The search determines the biaxial strain in the (001) plane at which the mean nearest-neighbour distance of CaCdO2 (P4/mmm) reaches 2.318 Å to within 0.003 Å, using PET-OMAD-S calculations in UPET 0.3.1. The computed data cover only the settings 0, +1.2, +2.4 and +3.6 %.

Initially, at +3.6 %, the value is 2.301 Å. Since the result at the extreme setting was already too low, the search continues on the one remaining side with +1.2 %, which gives 2.336 Å. A straight line through the last two runs reaches the target at about +2.4 %, and the nearest available setting, +2.4 %, gives 2.318 Å. As this lies within the tolerance, no further runs are needed. The search took three runs.